A target band gap among crystals that contain nitrogen

We search 14 crystals that contain nitrogen for a band gap of 0.990 eV, within 0.090 eV, calculating one candidate after another with r2SCAN in VASP.

For all candidates the mean atomic mass is known in advance:

```
candidate          mean atomic mass (u)
RbN3 (P4/mmm)                      31.9
YSc2AlInN5 (Imm2)                  39.1
ScGa2InN4 (P4mm)                   44.4
Y3GaIn2N6 (P4mm)                   54.2
Hf5TiMo2N4 (C2)                    99.0
Al2In4P3N3 (P3m1)                  54.0
Hf3WMo2N6 (P-62m)                  82.9
Ca2ZnN2 (I4/mmm)                   34.7
AlW2N3 (P-6m2)                     72.8
Al3B3PN5 (Amm2)                    17.9
YSc3Al2N6 (Pm)                     30.1
TaVCN (P-6)                        64.5
YSc2InN4 (P4mm)                    43.7
ScInN2 (I-42d)                     46.9
```

Earlier results for crystals that contain nitrogen show that those with a higher mean atomic mass mostly have a smaller band gap. We use this to choose the next candidate.

1. The first calculation, for Al2In4P3N3, gives a band gap of 0.000 eV.
2. The result falls short, so we pick Ca2ZnN2, whose mean atomic mass is lower at 34.7 u. We get 1.004 eV.

This is the crystal we were after, found after two runs.